We look for the biaxial strain in the (11-20) plane at which AgBiTeSe (R3m) has a strain normal to the plane of −2.106 %. A deviation of up to 0.300 % is accepted. Each run is a revPBE+D3(BJ) calculation with CP2K. Only the settings -2.4, -1.2, +1.2 and +2.4 % are available for runs.

The first run, at −2.4 %, gives 2.677 %. So far the result is too high. From physics, a crystal that is stretched in a plane usually gets thinner across it. The next setting is chosen on the side this points to. −1.2 % gives 1.369 %. Drawing a straight line through the last two results gives about +2.0 %. The next run is at +2.4 %, the nearest option. The result is −2.785 %. The results at −1.2 % and +2.4 % bracket the target. We try +1.2 %, which lies in between. The result is −1.384 %. No setting reaches the target of −2.106 %. The results for +1.2 % and +2.4 % lie on either side of it. Neither is within the tolerance. The closest is +2.4 %, with −2.785 %. A straight line between the two results reaches the target at about +1.8 %.